This protocol describes a search for the pressure at which the volume per atom of Si2N2O (Cmc2_1) equals 11.43 Å³ within 0.10 Å³. All runs use PET-MAD-S 1.6 in UPET. Keep in mind that calculations are possible at 0, 5, 10 and 20 GPa and at no other settings.

The starting point is 0 GPa, with a result of 11.90 Å³. Known from physics: pressure lowers the volume per atom. With the current value too high, the search moves to 10 GPa and obtains 10.78 Å³. From a linear estimate through the two most recent runs, the target should lie at about 4.2 GPa. The next run is at 5 GPa, the nearest available setting, and gives 11.38 Å³. This lies within the tolerance around the target of 11.43 Å³, so the search ends after three runs.